Exercise: find the pressure for which the volume per atom of In4SeS5 (C2) equals 22.769 Å³ to within 0.060 Å³. We use PBE, as implemented in SIESTA 5.4.2. Runs are possible only at the settings 0, 1, 2 and 4 GPa.

At 1 GPa, the calculation gives 23.718 Å³. We have a value that is too high. It is known that pressure lowers the volume per atom. That points the search toward 4 GPa. With 4 GPa we obtain 22.777 Å³. The value matches the target within the tolerance. The search is complete after two runs.